# Which of the crystals that contain carbon has the wanted maximum zone-centre phonon frequency without LO shift?

In this part we want to find which of 9 crystals that contain carbon has a maximum zone-centre phonon frequency without LO shift of 590 cm⁻¹, within 10 cm⁻¹. The maximum zone-centre phonon frequency without LO shift is calculated for one candidate at a time with PBEsol in GPAW. Here are the mean nearest-neighbour distances of all the candidates, as found in earlier calculations.

| candidate | structure | mean nearest-neighbour distance (Å) |
|---|---|---|
| TaNbC2 | P4/mmm | 2.22 |
| ZrTiC2 | R-3m | 2.22 |
| TaVC2 | P4/mmm | 2.15 |
| Zr3VC4 | Cmmm | 2.23 |
| SiC2 | P-3m1 | 1.63 |
| HfC | rock salt | 2.31 |
| Si3GeC2 | I-4m2 | 1.99 |
| KTi2PC | P4mm | 2.31 |
| VInC2 | P6_3mc | 1.95 |

To pick candidates, we used a trend from earlier results for crystals that contain carbon. There, a larger mean nearest-neighbour distance mostly comes with a lower maximum zone-centre phonon frequency without LO shift.

First we calculated ZrTiC2: 689 cm⁻¹.

Since this is too high, the next candidate should have a larger mean nearest-neighbour distance. We chose KTi2PC (2.31 Å) and got 595 cm⁻¹.

This matches 590 cm⁻¹ within the tolerance, so the search is over.